The question is which of 15 crystals of three elements has a shear modulus of 34.77 GPa, within 5.00 GPa. The shear modulus is calculated with PET-OMat-S in UPET, one candidate at a time.

The following table gives, for each candidate, the volume per atom obtained in earlier calculations.

```
candidate	structure	volume per atom (Å³)
MgHg4Se5	I-4m2	30.00
Co6CuPd	Pmm2	11.60
ScNbSi2	Pmn2_1	16.64
MgZn2Ni	P4/mmm	14.59
GePb3C2	I-4m2	23.64
Ni3RuSi8	Cmmm	13.80
LiYS2	I-42d	25.74
Ta2OsMo	Heusler	16.45
Al4As3P	P3m1	22.84
YNbC2	R-3m	13.31
ZrW2Mo	P2/m	17.18
ZrMnC	I-4m2	13.91
Mn2PtIr	C2/m	12.75
TiNbMo2	C2/m	16.46
Al3Cu2Sn	Fmm2	16.42
```

Earlier results for crystals of three elements show that those with a larger volume per atom mostly have a lower shear modulus. The choice of candidate follows this rule. The calculation for Co6CuPd, taken first, yields 75.97 GPa. Since the result lies above the target, the next candidate should have a larger volume per atom. The choice is Al3Cu2Sn (16.42 Å³), giving 27.35 GPa. The result is too low, which points to a smaller volume per atom. The next candidate is therefore MgZn2Ni, with a volume per atom of 14.59 Å³, and it gives 31.83 GPa. This crystal is therefore the one sought, found after three runs.